The question is which of 9 films that contain palladium has a density of states near the Fermi level of 0.260 states/eV per atom, within 0.020 states/eV per atom. We calculate the density of states near the Fermi level with r2SCAN in the unnamed code, one candidate at a time. Earlier calculations give us the mean nearest-neighbour distance for each candidate. They are collected here:

| candidate | crystal structure | film | mean nearest-neighbour distance (Å) |
|---|---|---|---|
| TiPdSi2(010) | Pmc2_1 | 14.3 Å | 2.430 |
| NiPdSi2(010) | Pmn2_1 | 10.7 Å | 2.332 |
| AuPd2Te6(10-10) | P-31m | 12.3 Å | 2.647 |
| Ba2PdO3(100) | Immm | 9.7 Å | 2.196 |
| Pd2Ir7Ru5Si14(110) | – | 15 Å, Pd at the surface | 2.448 |
| AlPd8(001) | I4/mmm | 5.8 Å | 2.631 |
| Ni4PdPt2(11-20) | R3m | 6.6 Å | 2.464 |
| PdAsSe(110) | P2_13 | 12.9 Å | 2.429 |
| ZnPd(101) | – | 9 Å, Zn at the surface | 2.592 |

So for films that contain palladium, the earlier results suggest a rule: when the mean nearest-neighbour distance is larger, the density of states near the Fermi level is mostly higher too. We use that to pick candidates.

We start with TiPdSi2(010), and its density of states near the Fermi level comes out at 0.531 states/eV per atom. The value is above the target, so we move to NiPdSi2(010), with its smaller mean nearest-neighbour distance of 2.332 Å. It gives 0.298 states/eV per atom. The result is above the target, so we pick a crystal with a smaller mean nearest-neighbour distance, namely Ba2PdO3(100) at 2.196 Å, and get 0.264 states/eV per atom. This result falls within the tolerance, which makes this crystal the one being looked for.